Aim of this experiment: find, among 11 crystals that contain cadmium, one with a formation energy of -0.91 eV/atom (tolerance 0.10 eV/atom). Method: PBE in VASP 6.6.1, one candidate after the other.

We already know the mean atomic mass of all candidates, as listed here.

| candidate | mean atomic mass (u) |
|---|---|
| MgCdF4 (Cmmm) | 35.45 |
| Cd2CoNiSb8 (P-1) | 109.71 |
| Cd3FeO4 (Fmmm) | 57.13 |
| Cd3HgSe2S2 (Pmm2) | 94.99 |
| MgCdSn2O4 (P3m1) | 54.77 |
| Cd2Bi (cubic Laves) | 144.60 |
| Sc2In2CdHgC4 (P-4m2) | 68.06 |
| Mg4CdO5 (I4/m) | 28.96 |
| MgCd2SnO4 (P4mm) | 53.98 |
| Zn3CdS4 (R3m) | 54.60 |
| Zn5Cd5Se8S2 (Cm) | 79.24 |

Among crystals that contain cadmium, a higher mean atomic mass mostly goes with a higher formation energy, as earlier results show. We use this to choose which candidate to calculate.

1. The first candidate is Zn5Cd5Se8S2. Its formation energy comes out as -0.65 eV/atom.
2. That is too high, so a crystal with a lower mean atomic mass is next: Cd3FeO4, with a mean atomic mass of 57.13 u. It gives -0.89 eV/atom.

This crystal is therefore the one we were looking for, and the search ends after two runs.